For As2Se3 (C2/m), the pressure is sought at which the density comes to 5.67 g/cm³ (within 0.04 g/cm³). Calculations with HSE06+D3 in VASP were used for this. It should be kept in mind that calculations are possible at 0, 1.5, 3 and 4.5 GPa and at no other settings.

A first calculation was made at 0 GPa, giving 5.32 g/cm³.

The value so far is too low. Since pressure raises the density, the next run uses 3 GPa, which gives 5.89 g/cm³.

The linear estimate based on the last two points is about 1.8 GPa. Since 1.5 GPa is the nearest setting that can be used, it was run next and yields 5.66 g/cm³.

The target of 5.67 g/cm³ is thus met within tolerance, and the search stops here.